Tuning the density of states near the Fermi level of NbSbS4 (P-6m2) by biaxial strain in the (0001) plane

Sought: the biaxial strain in the (0001) plane at which NbSbS4 (P-6m2) has a density of states near the Fermi level of 0.690 states/eV per atom, within 0.005 states/eV per atom. Calculated with MS2 in VASP. The structures used here were relaxed with PBE+D3(BJ) in advance. The settings open to calculation are -1, 0, +1 and +2 %, and no others.

The search starts at −1 %, with a result of 0.593 states/eV per atom. Run one, at the limit of the range, gave too low a value, which leaves the settings on one side. Of these, +1 % is next and yields 0.660 states/eV per atom. By a straight line through the last two runs, the target lies near +1.9 %. At +2 %, the nearest available setting, the result is 0.691 states/eV per atom. That meets the target: +2 %, with 0.691 states/eV per atom.